The question is which of 12 films with (10-10) faces comes within 0.1 eV of an electron affinity of 3.7 eV. Calculations with WC in SIESTA 5.4.2 check one candidate at a time. Earlier calculations supply the band gaps listed here for all candidates.

```
candidate        crystal structure                     film  band gap (eV)
CdS(10-10)                  P6_3mc                    3.6 Å          2.110
CdSn2Te3(10-10)              P-3m1                    7.8 Å          0.514
MgZn3O4(10-10)                   –  11 Å, Mg at the surface          1.389
ZnSnF6(10-10)                  R-3                    7.6 Å          1.731
Cd3Se2S(10-10)                   –   11 Å, S at the surface          1.385
CdSe(10-10)               wurtzite                   11.2 Å          1.290
HgS(10-10)                wurtzite                    3.6 Å          1.404
ZnO(10-10)                       –  11 Å, Zn at the surface          1.104
Na2LiF3(10-10)               P-3m1                    8.2 Å          5.324
Cd3TeSe2(10-10)                  –  11 Å, Te at the surface          0.798
Zn3CdO4(10-10)                   –  11 Å, Cd at the surface          0.631
ZnS(10-10)                wurtzite                    9.8 Å          2.553
```

The choice follows a trend seen in earlier results for films with (10-10) faces. Those with a larger band gap mostly have a smaller electron affinity.

1. The search begins with HgS(10-10), whose electron affinity is 3.9 eV.
2. Since the value is too high, we choose CdS(10-10), whose band gap is larger at 2.110 eV. Its result is 3.7 eV.

The result matches the target of 3.7 eV within the tolerance. This is the crystal the search looks for.